Among 14 films with (11-20) faces, one with a surface energy of 0.53 J/m² within 0.07 J/m² is sought. Candidates are calculated one after another using PBEsol in VASP. From earlier calculations, the candidates have the following values of mean nearest-neighbour distance.

\begin{tabular}{lrrr}
\hline
candidate & crystal structure & film & mean nearest-neighbour distance (Å) \\
\hline
FeSe(11-20) & NiAs type & 5.6 Å & 2.310 \\
InAgS2(11-20) & P3m1 & 4.1 Å & 2.397 \\
Al3Ni(11-20) & R-3m & 4.2 Å & 2.510 \\
YScIn2N4(11-20) & R-3m & 6.7 Å & 2.166 \\
HgSe(11-20) & wurtzite & 4.3 Å & 2.552 \\
Al3Ga2As5(11-20) & R3m & 6.0 Å & 2.445 \\
ZrHfSe4(11-20) & R-3m & 4.9 Å & 2.613 \\
VWCN(11-20) & R3m & 4.5 Å & 1.994 \\
Ga2AsP(11-20) & R3m & 7.8 Å & 2.359 \\
KNdTe2(11-20) & R-3m & 4.6 Å & 3.111 \\
In3SbPN(11-20) & P3m1 & 8.1 Å & 2.376 \\
Cu3Au(11-20) & R-3m & 8.1 Å & 2.470 \\
ZrSiC2(11-20) & R3m & 9.9 Å & 1.933 \\
NbMoAs2(11-20) & P-6m2 & 4.8 Å & 2.466 \\
\hline
\end{tabular}

In earlier work on films with (11-20) faces, crystals with a larger mean nearest-neighbour distance were mostly found to have a lower surface energy. The search uses this tendency to select candidates. The initial calculation, for InAgS2(11-20), yields 0.23 J/m². This is too low, so a crystal with a smaller mean nearest-neighbour distance is taken next: FeSe(11-20), whose mean nearest-neighbour distance is 2.310 Å. It gives 0.82 J/m². Following a straight line through the two most recent results leads to a mean nearest-neighbour distance near 2.353 Å. The next candidate is therefore Ga2AsP(11-20), at 2.359 Å, giving 0.75 J/m². This is too high, so a crystal with a larger mean nearest-neighbour distance is taken next: In3SbPN(11-20), whose mean nearest-neighbour distance is 2.376 Å. It gives 0.31 J/m². The search ended without a match. The results so far and the rule that guided the search place the wanted crystal at a mean nearest-neighbour distance between 2.359 Å and 2.376 Å, but none of the untried candidates lies in that range. The closest result was that of Ga2AsP(11-20), at 0.75 J/m².